This section describes a search for the thickness of a film with (010) faces at which the calculated mean nearest-neighbour distance of GaCuSeS (Cc) equals 2.2934 Å within 0.0020 Å. All runs used PBEsol as implemented in GPAW 26.7.0. Runs are available at 3.8, 7.7, 11.5 and 15.4 Å and at no other settings.

We began at 11.5 Å, which yields 2.2902 Å. As the result lies below the target and one point alone does not show which way to proceed, we tried 15.4 Å next, obtaining 2.2945 Å. This meets the target within the tolerance, and the search is therefore complete.